A target electron affinity among films with (100) faces that contain selenium

Here the question is which of 11 films with (100) faces that contain selenium has an electron affinity of 3.422 eV, within 0.060 eV. To answer it, I calculate the electron affinity with r2SCAN in the unnamed code, one crystal at a time. I start from the band gap of each candidate, known from earlier calculations:

```
candidate         crystal structure    film  band gap (eV)
CdHg2Se2S(100)               Cmc2_1  12.8 Å          1.090
Ga2AgAsSe2(100)               I-4m2   4.0 Å          0.368
Zn4BeTe2Se3(100)               Imm2   6.1 Å          1.810
In2CuAsSe2(100)               I-4m2   4.2 Å          0.746
Mg2ZnCdSe4(100)               I-42m   8.9 Å          0.616
Cu2GeSe2S(100)               Cmc2_1   5.8 Å          0.918
MgSn2Pb2Se5(100)               Imm2   8.3 Å          1.256
GaInAg2Se4(100)                 I-4   9.0 Å          0.908
InAgSe2(100)                 P4/nmm   7.8 Å          0.191
FeAsSe(100)                  P2_1/c  10.7 Å          0.264
SnPb2Se3(100)                  Immm   8.5 Å          1.181
```

Within films with (100) faces that contain selenium, the earlier data show that a larger band gap usually means a smaller electron affinity. This guides which crystal I look at next.

For FeAsSe(100), the first crystal I calculate, the result is 4.801 eV. Too high, so the next candidate should have a larger band gap. I pick MgSn2Pb2Se5(100), with 1.256 eV, which gives 3.340 eV. From the last two results, a straight line suggests a band gap near 1.200 eV. I take SnPb2Se3(100), the nearest of those left at 1.181 eV, and obtain 3.449 eV. This is the crystal I was looking for, so the search ends here.